Which pressure gives the wanted lattice parameter a for GaInSeS (P-6m2)

For GaInSeS (P-6m2), I need the pressure that brings the lattice parameter a to 3.76 Å, within 0.01 Å. The runs use PBE+D3(BJ) in GPAW. My choice is limited to 0, 2, 4 and 6 GPa.

At 0 GPa the result is 3.81 Å.

So far the result is too high. I know that pressure usually shortens the lattice parameters. That points to 4 GPa, and there I got 3.71 Å.

A linear estimate gives about 2.0 GPa. I take 2 GPa, the nearest setting, and get 3.76 Å.

This result is within the tolerance, so no further runs are needed.